Among 11 single layers, the goal is an ionisation energy of 5.0 eV, within 0.1 eV. Candidates are calculated individually with LDA using CP2K 2026.2. For the structures themselves, a relaxation with PBE was done first, and these calculations start from it. From earlier calculations, the band gap of each candidate is already known:

```
candidate    band gap (eV)
MgCdCl4              3.924
ZnCdCl4              3.804
MnFeP2Se6            0.307
GeBiSbTe4            0.845
Sc4Te5Se             0.357
MgSnP2S6             1.845
CrSiTeS2             0.919
GaCl3                3.626
AlCl3                5.346
BiSb3Te4Se2          0.618
InCl3                3.507
```

For single layers, earlier results show that those with a larger band gap mostly have a higher ionisation energy. That helps decide which candidate to try next.

1. The first candidate is GaCl3, with an ionisation energy of 8.1 eV.
2. Too high, so the next choice is MnFeP2Se6, whose band gap is smaller at 0.307 eV. The result is 5.0 eV.

So this is the one, and the search ends after two runs.